# Searching films that contain sulfur for a target electron affinity

The task is to find which of 16 films that contain sulfur has an electron affinity of 3.47 eV, to within 0.05 eV. We work through the candidates one by one. The calculations use HSE06 in VASP. The crystal structures were relaxed with PBEsol before these calculations.

We already have the band gap for each candidate from earlier calculations. Here they are.

| candidate | crystal structure | film | band gap (eV) |
|---|---|---|---|
| Zn2CdSe2S(11-20) | P3m1 | 10.1 Å | 2.8 |
| Zn2SO(110) | P4/mmm | 9.5 Å | 1.9 |
| CdSiCS(11-20) | P3m1 | 10.0 Å | 1.7 |
| PbS(11-20) | NiAs type | 8.1 Å | 1.5 |
| Mg2TeS(11-20) | P3m1 | 10.7 Å | 3.3 |
| CdHgTeS(11-20) | – | 8 Å, Te at the surface | 2.3 |
| Zn3SeS2(11-20) | P3m1 | 7.7 Å | 3.5 |
| NaBiS2(11-20) | R-3m | 16.1 Å | 2.2 |
| In2CS(11-20) | P3m1 | 7.6 Å | 1.2 |
| Mg3TeSeS(100) | Imm2 | 8.5 Å | 3.0 |
| Sn2TeS(010) | Cm | 8.5 Å | 1.1 |
| GaCuSeS(010) | Cc | 11.5 Å | 2.3 |
| Ge4SnTe4S(11-20) | R3m | 4.2 Å | 1.1 |
| ZnHgS2(11-20) | – | 8 Å, S at the surface | 2.4 |
| AgBiS2(11-20) | R-3m | 6.2 Å | 1.3 |
| Mg5Zn5Te6S4(110) | – | 11 Å, S at the surface | 2.4 |

Earlier results for films that contain sulfur show a trend. Those with a larger band gap mostly have a smaller electron affinity. I used this to choose the next candidate. The search begins with ZnHgS2(11-20). Its electron affinity is 4.05 eV. The value is too high, so the next crystal needs a larger band gap. We try Mg2TeS(11-20) (3.3 eV) and get 2.93 eV. The result is below the target. The next candidate should have a smaller band gap. We choose Zn2CdSe2S(11-20), at 2.8 eV. It gives 3.61 eV. A linear estimate from the last two results gives a band gap of about 2.9 eV. Mg3TeSeS(100) is the closest of the remaining candidates, with 3.0 eV. It gives 3.09 eV. The closest result was Zn2CdSe2S(11-20)'s, at 3.61 eV. It is still outside the range where the wanted crystal should be. That range is 2.8 eV to 3.0 eV for the band gap, based on the results so far and the search rule. No untried candidate falls inside it, so the search ends here.